The transverse speed of sound of 10 crystals of space group C222 that contain silicon is not yet known. One with 3.637 km/s, within 0.040 km/s, is wanted. They are calculated one at a time with PET-OMAD-S in UPET.

The candidates and their known mean atomic mass are as follows:

| candidate | mean atomic mass (u) |
|---|---|
| HfTa2Si6 | 79 |
| W2MoSi6 | 70 |
| Ta2NbSi6 | 69 |
| HfV2Si6 | 50 |
| HfNb2Si6 | 59 |
| Ti2TaSi6 | 49 |
| TiNb2Si6 | 45 |
| HfW2Si6 | 79 |
| ZrHfTi2Si4Ge4 | 64 |
| ZrTiV2Si8 | 39 |

In crystals of space group C222 that contain silicon, mean atomic mass and transverse speed of sound mostly move in opposite directions, according to earlier results. So a higher mean atomic mass points to a lower transverse speed of sound. This guides the choice.

First comes ZrTiV2Si8, with a transverse speed of sound of 4.795 km/s. Since this exceeds the target, the search moves to a higher mean atomic mass. HfTa2Si6 has 79 u and gives 3.620 km/s. This crystal meets the target of 3.637 km/s. The search stops here.